Locating a crystal with a specified elastic constant C11 among crystals that contain bismuth

Which of the 12 crystals that contain bismuth has an elastic constant C11 of 62 GPa, to within 6 GPa? The elastic constant C11 is calculated for one candidate at a time with r2SCAN in VASP 6.6.1.

Earlier calculations give the following values of formation energy for the candidates.

| candidate | structure | formation energy (eV/atom) |
|---|---|---|
| MgBi2O6 | P4_2/mnm | -1.424 |
| MgBi2O6 | P-42_1m | -1.315 |
| Cs2AgBiBr6 | Fm-3m | -1.420 |
| SrCd2Bi2 | P-3m1 | -0.498 |
| Bi2O3 | P-3m1 | -1.222 |
| Sr6BiPN2 | Fm-3m | -1.026 |
| Sr6BiAsN2 | Fm-3m | -1.079 |
| Al2GaBiAs2 | P3m1 | -0.295 |
| Si3Bi4 | P-43m | 0.309 |
| GaBiO3 | cubic perovskite | -1.517 |
| RbMgBi | P4/nmm | -0.620 |
| In2CuBiSe2 | I-4m2 | -0.325 |

The choice of candidate is guided by earlier results for crystals that contain bismuth: in these, the formation energy and elastic constant C11 mostly move in opposite directions, so a higher formation energy points to a lower elastic constant C11.

We begin with Bi2O3, which gives 193 GPa. Too high. The next choice is Al2GaBiAs2, whose formation energy of -0.295 eV/atom is higher, and it yields 113 GPa. From the last two results, a linear estimate places the target at about 0.296 eV/atom in formation energy. Among those left, Si3Bi4 is nearest, with 0.309 eV/atom, and returns 64 GPa. The value is close enough to 62 GPa, so this is the crystal required.